# Target band gap of Zr3Hf2O10 (I4/mmm): scan over biaxial strain in the (001) plane

Calculations with PBE in VASP were run for Zr3Hf2O10 (I4/mmm) to find the biaxial strain in the (001) plane giving a band gap of 2.88 eV, within 0.03 eV. The available settings were 0, +1, +2 and +3 %, and no runs were made at other values.

A first run was made at +1 %. It gave 3.24 eV.

This came out too high, but one run alone did not show the direction, so a second run followed at +2 %, giving 3.05 eV.

From the last two runs, a linear estimate placed the target near +2.9 %. We used the closest available setting, +3 %, and obtained 2.86 eV.

The value fell within the tolerance around the target of 2.88 eV, which ended the search.

For reference, the runs described above are given below in the order in which they were performed.

| strain (%) | band gap (eV) |
|---|---|
| 1 | 3.24 |
| 2 | 3.05 |
| 3 | 2.86 |